Calculations with LDA in SIESTA were used to determine the strain along [010] under uniaxial stress at which MoP2 (C2/m) attains a mean nearest-neighbour distance of 2.371 Å, within 0.001 Å. Within this study, runs can be made at -2, -1, 0, +1 and +2 % and at no other setting.

We started at 0 %, which gives 2.375 Å. At this stage the result was too high. It is known that stretching a crystal usually moves its atoms apart, so −2 % was chosen next, giving 2.367 Å.

A straight line through the last two runs reaches the target at about −1.0 %. The nearest available setting, −1 %, gives 2.371 Å. Since this result is within the tolerance, no further runs were needed. In total, the search took three runs.